This section determines, by calculation with Tersoff in LAMMPS, the strain along [0001] under uniaxial stress that gives SiGe3 (P3m1) a volume per atom of 21.72 Å³ to within 0.01 Å³. At settings other than -1.5, -1, -0.5 and 0 %, no runs could be done.

The first run, at 0 %, gives 21.94 Å³.

It is known that stretching a crystal usually gives it more volume. With the current value too high, the search therefore moves to −1 %, where the result is 21.79 Å³.

Drawing a straight line through the two most recent results gives an estimate of about −1.47 %. At the nearest available setting, −1.5 %, the value is 21.72 Å³.

With 21.72 Å³ at −1.5 %, the target of 21.72 Å³ is met.